Search over strain along [010] under uniaxial stress for KSn2BiO6 (Amm2): the volume per atom should come to 13.932 Å³ within 0.010 Å³. Calculations: SevenNet-0+D3(BJ), SevenNet. Calculations can be done at -2, -1, 0, +1 and +2 % only.

Starting at -2 %, the result is 13.751 Å³. So far the result is too low. Because stretching a crystal usually gives it more volume, the search moves to 0 %. The result there is 13.875 Å³.

A straight line through the last two runs reaches the target at about +0.9 %. Nearest available setting: +1 %, giving 13.939 Å³. This is within the tolerance, so the search ends.